Finding the biaxial strain in the (001) plane that gives Ti2WMoSi4 (Pm) its target density of states near the Fermi level

The question for Ti2WMoSi4 (Pm) is at which biaxial strain in the (001) plane its density of states near the Fermi level reaches 0.43 states/eV per atom, within 0.01 states/eV per atom. We answer it with LDA calculations in SIESTA. We can run the calculations at 0, +1, +2 and +3 % and at no other settings.

Starting point: 0 %, which gives 0.54 states/eV per atom.

Too high at the very first setting, which was already at the edge of the range. So the search can only continue on one side, and +1 % is the next stop. It returns 0.49 states/eV per atom.

The straight line through the two most recent runs hits the target around +2.2 %. At +2 %, the nearest available setting, we get 0.45 states/eV per atom.

Still short of the target after a step in the right direction, we continue to +3 %, which gives 0.43 states/eV per atom.

The search ends here, since this is within the tolerance. Total: four runs.